## Target band gap of InAlN2 (P3m1): scan over strain along [0001] under uniaxial stress

The aim was to find the strain along [0001] under uniaxial stress at which the band gap of InAlN2 (P3m1) reached 0.451 eV, within 0.005 eV. This was answered with PBE calculations in GPAW 26.7.0. Runs were possible only at the following settings: 0, +0.5, +1 and +1.5 %.

The first run, at +1 %, gave 0.486 eV. The result exceeded the target, but a single run gave no direction. A second run at +0.5 % gave 0.522 eV. From the last two runs, a linear estimate pointed to about +1.49 %. At +1.5 %, the nearest setting available, the result was 0.449 eV. This was within the tolerance, and the search ended after three runs.

The following table lists the runs in the order they were made.

| strain (%) | band gap (eV) |
|---|---|
| 1 | 0.486 |
| 0.5 | 0.522 |
| 1.5 | 0.449 |